At which share of Ni replaced by Co does the mean nearest-neighbour distance of FeNi3 (Cu3Au type) come to 2.511 Å, within 0.001 Å? We answer this with EAM calculations in LAMMPS. Only the following settings can be computed: 0, 33.3, 66.7 and 100 %.

A run at 33.3 % comes first. It returns 2.505 Å.

This is too low. One run does not show which way to go. A second run at 66.7 % gives 2.511 Å.

That lies within the tolerance. The search took two runs.